The aim was to find the biaxial strain in the (0001) plane at which the net spin moment per atom of VWSe2S2 (P3m1) reached 0.001 μB, within 0.004 μB. This was answered with LDA calculations in SIESTA 5.4.2. The structures used here came from an earlier relaxation with rev-vdW-DF2. Only the settings -1.2, 0, +1.2 and +2.4 % were available for the runs.

At 0 %, the first run gave 0.043 μB.

The value was too high. With only one run, the direction was unknown, so a second run followed at -1.2 %, giving 0.001 μB.

This was within the tolerance, and the search ended after two runs.